Target mean nearest-neighbour distance of ReMoO6 (P4/mmm): scan over biaxial strain in the (001) plane

The mean nearest-neighbour distance of ReMoO6 (P4/mmm) was to be brought to 1.895 Å, within 0.001 Å, by choice of the biaxial strain in the (001) plane. The runs used PBEsol in VASP. Only the settings 0, +0.8, +1.6 and +2.4 % were available for the runs.

The search began at 0 %, which gave 1.879 Å. The value so far was too low. Since stretching a crystal usually moves its atoms apart, the next run used +1.6 %, which gave 1.895 Å. That met the target of 1.895 Å within the tolerance, so the search stopped.